At which strain along [1-100] under uniaxial stress does the volume per atom of Si (P6_3/mmc) reach 21.00 Å³, within 0.02 Å³? Calculations with PBE in SIESTA answer this. The calculations can be done at -1.2, 0, +1.2 and +2.4 % only.

A first run at 0 % gives 20.69 Å³.

The current result is too low. Because stretching a crystal usually gives it more volume, the search turned to +2.4 %, which gave 21.01 Å³.

This meets the target of 21.00 Å³ within the tolerance. The search ends after two runs.

Between the runs, the value should equal 21.00 Å³ at about +2.32 %.